### Fermi velocity of Ag (fcc) as a function of pressure

The question is which pressure brings the Fermi velocity of Ag (fcc) to 14.99 ×10⁵ m/s, within 0.02 ×10⁵ m/s. It is answered with r2SCAN in VASP. The data set covers 0, 3, 6, 9 and 12 GPa and no other settings.

The first run, at 0 GPa, gives 14.71 ×10⁵ m/s.

The first run used a setting at one end of the range. Its result was too low. Only settings on one side are left. The next run uses 6 GPa and gives 14.98 ×10⁵ m/s.

This is close enough to 14.99 ×10⁵ m/s. The search is complete.